### Looking for a target formation energy among crystals that contain zinc

Which of these 13 crystals that contain zinc has a formation energy of -1.085 eV/atom, within 0.050 eV/atom? We'll check them one by one, using PBE in GPAW. We already know the mean nearest-neighbour distance of each candidate from earlier calculations. Here they are.

\begin{tabular}{lrr}
\hline
candidate & structure & mean nearest-neighbour distance (Å) \\
\hline
ZnCu4HgSi2Se8 & C2 & 2.40 \\
Zn3HgSeS3 & P3m1 & 2.41 \\
Na2MnZnO4 & P-6m2 & 1.97 \\
ZnGeP2 & I-42d & 2.37 \\
Ti3Zn & Pmm2 & 2.81 \\
ZrZn2 & cubic Laves & 2.76 \\
Zn4GaCdOs2 & R-3m & 2.65 \\
ZnInNiSb & P3m1 & 2.60 \\
Zn4Te2SeS & P3m1 & 2.49 \\
LiZnF3 & Pnma & 1.98 \\
HfZn5Ni & P4/mmm & 2.56 \\
ZnO & P4\_2/mmc & 2.03 \\
ZnCd2 & I4/mmm & 2.97 \\
\hline
\end{tabular}

We look at earlier results for crystals that contain zinc. Those with a larger mean nearest-neighbour distance mostly show a higher formation energy. So we choose with that in mind.

Let's begin with Na2MnZnO4. We get -1.295 eV/atom. That's below the target. We go for a larger mean nearest-neighbour distance: LiZnF3, with 1.98 Å. Result: -2.518 eV/atom. The rule of thumb didn't hold for LiZnF3. Its result is further from the target. The mean nearest-neighbour distance alone doesn't decide it. We carry on. The next candidate, ZnInNiSb, has a larger mean nearest-neighbour distance, namely 2.60 Å, since the last result was too low. Its value is -0.138 eV/atom. From the last two points, a straight line gives a mean nearest-neighbour distance of roughly 2.35 Å. ZnGeP2 is closest among the rest, at 2.37 Å. We get -0.235 eV/atom. That's above the target. We go for a smaller mean nearest-neighbour distance: ZnO, with 2.03 Å. Result: -1.101 eV/atom. So this is the crystal we were looking for.